This memo describes a search among 10 crystals of four elements for a crystal whose bulk modulus is 47.8 GPa, within 5.0 GPa. Each candidate is calculated in turn with LDA in SIESTA.

For each candidate, the volume per atom has been calculated before. These values are collected in the table below.

| candidate | structure | volume per atom (Å³) |
|---|---|---|
| Zn2GeSnAs4 | I-4 | 23.64 |
| BaSnSO6 | F-43m | 12.20 |
| MgPbTeSe | R3m | 26.64 |
| MgCd2HgTe4 | I-4 | 33.22 |
| SrCaTi2O6 | Fm-3m | 11.30 |
| GeSn2Te2Se | P-3m1 | 27.53 |
| Al2GaSb2As | P3m1 | 26.52 |
| Sr2ZrSnO6 | C2/m | 13.26 |
| BaBiClO2 | Cmcm | 20.84 |
| Zn3CdTe2Se2 | P3m1 | 26.26 |

Earlier results for crystals of four elements show that those with a larger volume per atom mostly have a lower bulk modulus. This guides the choice of candidates.

1. The search begins with BaSnSO6. Its bulk modulus is 152.2 GPa.
2. This is too high, so the next candidate has a larger volume per atom: Zn3CdTe2Se2, whose volume per atom is 26.26 Å³. It gives 57.1 GPa.
3. A straight line through the last two results puts the target at a volume per atom of about 27.63 Å³. Of the candidates left, GeSn2Te2Se comes nearest, at 27.53 Å³, and it gives 57.4 GPa.
4. Against expectation, GeSn2Te2Se lies further from the target. The volume per atom alone does not decide the outcome, so the search goes on. Since the value is too high, the next choice is MgCd2HgTe4, with a larger volume per atom of 33.22 Å³. The result is 45.9 GPa.

That value is close enough to 47.8 GPa, so this crystal is the one sought, found after four runs.